Tuning the mean nearest-neighbour distance of BN (Fmm2) by share of N replaced by P

The target is a mean nearest-neighbour distance of 1.6410 Å for BN (Fmm2), with a tolerance of 0.0200 Å. We vary the share of N replaced by P and compute each setting with r2SCAN+rVV10 in VASP. Runs are possible only at 0, 25, 50, 75 and 100 %, and the search therefore stays within this set.

Starting at 100 %, we find 1.8461 Å. The value from the first run is too high. That run used an extreme setting, so the search moves to the one side left open and tries 50 %. The result is 1.5561 Å. Drawing a straight line through the last two results, we expect the target at about 65 %. The run at 75 %, the nearest setting, yields 1.6381 Å. The result meets the target of 1.6410 Å within the tolerance, so the search stops here.

The table that follows gives the complete list of runs, ordered as we perform them.

```
share replaced (%)  mean nearest-neighbour distance (Å)
100                                              1.8461
50                                               1.5561
75                                               1.6381
```